## Searching for a wanted substitution energy across gallium-doped crystals that contain germanium

We have 11 gallium-doped crystals that contain germanium, and we want to find one with a substitution energy of 0.260 eV, within 0.040 eV. The substitution energy is calculated with r2SCAN in VASP 6.6.1, one candidate at a time. Here are the candidates together with their distances to the site's neighbours, taken from earlier calculations.

```
candidate    crystal structure                      defect  mean distance to neighbours (Å)
Si4Ge5Sn                    Cm  Ga-doped, cell of 30 atoms                           2.4430
SiGe3                    P-6m2  Ga-doped, cell of 32 atoms                           2.4198
SiGeSnN4                  Imma  Ga-doped, cell of 28 atoms                           2.0586
Ti3Co3SiGe2                P-6  Ga-doped, cell of 27 atoms                           2.4928
SiGe2Sn3N8                Imm2  Ga-doped, cell of 28 atoms                           2.1121
ZnGeO3                     R3c  Ga-doped, cell of 40 atoms                           1.9471
Ge2SiN4                  I-42d  Ga-doped, cell of 28 atoms                           1.9135
SiGe2SnO8                 C2/m  Ga-doped, cell of 48 atoms                           1.9678
Zn3Si2GeN6                P31m  Ga-doped, cell of 36 atoms                           1.9773
SiGe7                     Amm2  Ga-doped, cell of 32 atoms                           2.4460
SiGe2                       Pm  Ga-doped, cell of 24 atoms                           2.4080
```

When we choose among the candidates, a pattern from earlier results helps. In gallium-doped crystals that contain germanium, those with a larger distance to the site's neighbours mostly have a lower substitution energy. We start with Ga-doped ZnGeO3, whose substitution energy comes out as 0.699 eV. To bring the value down, a crystal with a larger distance to the site's neighbours is needed. Ga-doped SiGe2Sn3N8, with a distance to the site's neighbours of 2.1121 Å, gives 0.534 eV. Joining the last two results with a straight line points to a distance to the site's neighbours near 2.3861 Å. We choose Ga-doped SiGe2, whose distance to the site's neighbours of 2.4080 Å is closest, and get 0.252 eV. This falls within the tolerance, so the search is complete after three runs, and this crystal is our answer.